A maximum zone-centre phonon frequency without LO shift of 989.80 cm⁻¹, within 30.00 cm⁻¹, is wanted from one of 11 crystals of space group C2/m. Calculations with MACE-MPA-0+D3(BJ) in MACE 0.3.16 test the candidates one after another.

The mean nearest-neighbour distance of every candidate is known from earlier calculations. The table lists them.

```
candidate,mean nearest-neighbour distance (Å)
LiBiBr4,2.784
Mg3Zn2Pb3S8,2.584
YScIn2N4,2.293
CuPH2O2,1.571
Na5Br2Cl3,2.799
LiBiI4,3.004
Zn2GePb2O8,1.977
Si3CO8,1.654
GaAgCl4,2.432
MgTiO3,1.905
LiBiCl4,2.619
```

Earlier results on crystals of space group C2/m show mean nearest-neighbour distance and maximum zone-centre phonon frequency without LO shift moving in opposite directions in most cases. So a larger mean nearest-neighbour distance points to a lower maximum zone-centre phonon frequency without LO shift.

The first calculation, for LiBiBr4, gives a maximum zone-centre phonon frequency without LO shift of 249.68 cm⁻¹. This lies below the target. We move to a smaller mean nearest-neighbour distance and pick Zn2GePb2O8 (1.977 Å). It gives 596.24 cm⁻¹. The result falls short of the target, so a smaller mean nearest-neighbour distance is needed. Si3CO8 has 1.654 Å and gives 993.80 cm⁻¹. The target was 989.80 cm⁻¹, and this crystal meets it. We stop after three runs.